The aim was to find, among 9 crystals that contain tellurium, a crystal with a density of 5.69 g/cm³ within 0.20 g/cm³. Calculations used r2SCAN in the unnamed plane-wave code, one candidate after another. The known mean atomic mass of every candidate is listed below.

```
candidate,structure,mean atomic mass (u)
Cd2Pb2Te3Se,Pmmm,137.6
HfTiTe2,P-62m,120.4
Al3CuP2Te2,P-4m2,57.7
Ti3Cu2P6TeO24,R3,26.9
Pt3TeO6,R3,80.9
MgZn2Te3,P6_3mc,89.6
Hg5Te2S3,R3m,135.4
Sc2GeTe,R-3m,72.5
Mg2Pb2Te3Se,Pmmm,115.6
```

Among crystals that contain tellurium, a higher mean atomic mass mostly goes with a higher density, according to earlier results. This trend guided the search. Ti3Cu2P6TeO24 was calculated first. It gives 3.51 g/cm³. To raise the result, we chose Al3CuP2Te2, whose mean atomic mass is higher (57.7 u). This gives 4.04 g/cm³. The result falls short of the target. MgZn2Te3, with its higher mean atomic mass of 89.6 u, gives 4.92 g/cm³. A linear estimate places the target near a mean atomic mass of 117.5 u. The closest remaining candidate is Mg2Pb2Te3Se, with 115.6 u, which gives 6.47 g/cm³. The search ended without a match. From the results so far and the search rule, the wanted crystal should have a mean atomic mass between 89.6 u and 115.6 u. None of the untried candidates lies in this range. The closest result was that of MgZn2Te3, with 4.92 g/cm³.